We want to find the biaxial strain in the (11-20) plane at which In5SbP4 (R3m) has a strain normal to the plane of 1.103 %, give or take 0.200 %. To get there, we run PET-OMat-S in UPET 0.3.1. We can only run it at -2, -1, +1 and +2 %, so those are the settings to pick from.

The first run, at -1 %, gives 0.721 %. So far the result is too low. The physics helps here: a crystal that is stretched in a plane usually gets thinner across it. Following that, we pick -2 %, which comes out at 1.498 %. At this point there's nothing left to try: -2 % and -1 % are neighbours, 1.103 % lies between their results, and both are outside the tolerance. The nearer one is -1 %, giving 0.721 %. A linear estimate places the target at about -1.5 %.